In this exercise, the effective hole mass of 10 crystals of three elements is calculated one at a time with PBEsol in CP2K 2026.2 until one comes within 0.1 mₑ of 2.1 mₑ. Structures were not relaxed with the method used here but earlier, with HSE06.

The table below lists the band gap of every candidate, taken from earlier calculations.

| candidate | band gap (eV) |
|---|---|
| MgZn2P2 (P-3m1) | 0.33 |
| Ge3Sn3N8 (Imm2) | 0.70 |
| Si3Sn3N8 (Imm2) | 1.67 |
| KLi7O4 (P-43m) | 3.96 |
| Ba3MoO6 (C2/m) | 1.95 |
| K7LiO4 (P-43m) | 1.93 |
| SrCaO2 (P-3m1) | 2.97 |
| SrPbO2 (P-3m1) | 0.73 |
| Ba2Sn3O8 (C2/m) | 2.17 |
| Mg2V2O7 (C2/m) | 2.67 |

Among crystals of three elements, earlier results show that a larger band gap mostly goes with a larger effective hole mass. We use this to choose the next candidate.

1. We start with MgZn2P2. Its effective hole mass comes out as 0.3 mₑ.
2. Too low. A larger band gap is needed, so Ba3MoO6 (1.95 eV) is next, giving 1.8 mₑ.
3. Taking a straight line through the last two points, the target falls at a band gap of about 2.27 eV. Nearest among the rest is Ba2Sn3O8 at 2.17 eV, giving 2.2 mₑ.

The search among the candidates therefore ends with this crystal, whose result lies within the tolerance.